At what biaxial strain in the (0001) plane does GaInSbP (R3m) have a volume per atom of 26.700 Å³, within 0.030 Å³? PET-OMAD-S runs in UPET are used to find out. The available settings are -1.5, -1, -0.5 and 0 %, and nothing in between can be run.

Run one: 0 %, giving 26.888 Å³. So far the result is too high, and stretching a crystal usually gives it more volume. That points to -1 %, which gives 26.512 Å³.

A straight line through the last two runs reaches the target near -0.50 %. The nearest available setting is -0.5 %, which gives 26.700 Å³. Close enough to 26.700 Å³. The search stops after three runs.